# Minimum direct gap target across sheets that contain indium

Search across 12 sheets that contain indium. Target minimum direct gap: 1.71 eV ± 0.05 eV. Each candidate is run with r2SCAN+rVV10 in the unnamed plane-wave code. For each candidate, mean nearest-neighbour distance is already known from earlier calculations:

```
candidate                      form  mean nearest-neighbour distance (Å)
ScInTe3                single layer                               2.8053
In2SeS                 single layer                               2.5532
InSe        turned 180°, Se over Se                               2.6419
In2Se3                 single layer                               2.5939
GaIn5S6                single layer                               2.4673
In6Se5S                    2 layers                               2.6122
GaIn5Se6               single layer                               2.5909
GaIn5Te6               single layer                               2.7522
InTe                       3 layers                               2.8123
Li3Ga2InS6             single layer                               2.3472
GaIn3Se3S                  2 layers                               2.5213
GaInSe2                single layer                               2.5088
```

Guide for the selection: in earlier results for sheets that contain indium, mean nearest-neighbour distances and minimum direct gaps mostly move in opposite directions.

The first crystal calculated is In2SeS, with a minimum direct gap of 2.26 eV.

The result is above target, so InSe, with a larger mean nearest-neighbour distance of 2.6419 Å, is next. It gives 1.72 eV.

This crystal is the one the search was looking for.